### Density of ZrHfO4 (Pmmn) as a function of strain along [010] under uniaxial stress

I ran PBE in VASP to find the strain along [010] under uniaxial stress at which ZrHfO4 (Pmmn) reaches a density of 8.03 g/cm³. The tolerance was 0.01 g/cm³. The settings available to me are 0, +1, +2 and +3 %, and nothing in between.

At 0 %, the first result is 8.11 g/cm³. The current value is too high. The relevant fact here is that stretching a crystal usually lowers its density. Following it, the next setting is +1 %. That run gives 8.09 g/cm³. Still short of the target, though in the right direction. At +2 % the result is 8.06 g/cm³. A straight line through the last two runs reaches the target at about +3.0 %. The nearest available setting is +3 %, which gives 8.03 g/cm³. That is within the tolerance, so the search stops here.